### A formation energy to order: choosing from crystals that contain tantalum

Which of 10 crystals that contain tantalum has a formation energy of -1.759 eV/atom, within 0.090 eV/atom? I calculated the formation energy with LDA in GPAW, one candidate at a time. For every candidate, the mean atomic mass is already known:

```
candidate,structure,mean atomic mass (u)
TaSiGe,Fdd2,93.9
Ba2TiTaO6,P4/mmm,59.9
TaNbWAsP2,Cm,99.1
Ta3Be2,P4/mbm,112.2
TaGaPt2,Heusler,160.2
HfTaSi2,P4/mmm,103.9
TaNb3Co8,P-4m2,77.6
ScTaSn2O6,Fm-3m,55.9
TaInGe2O6,Fm-3m,53.7
HfTaNb2N4,Pmm2,75.2
```

For crystals that contain tantalum, earlier results show a clear tendency: a higher mean atomic mass mostly comes with a higher formation energy. I let this guide the choice.

I started with ScTaSn2O6, which gives -2.563 eV/atom.

The value is too low, so the next candidate has a higher mean atomic mass: TaNb3Co8, at 77.6 u, giving -0.264 eV/atom.

Fitting a straight line to the last two results suggests a mean atomic mass of about 63.5 u. The nearest remaining candidate, Ba2TiTaO6 with 59.9 u, gives -3.421 eV/atom.

A straight line through the last two results puts the target at a mean atomic mass of about 69.2 u. Of the remaining candidates, HfTaNb2N4 comes nearest (75.2 u), and it gives -1.690 eV/atom.

With this, the search is over: this crystal is the one I was after.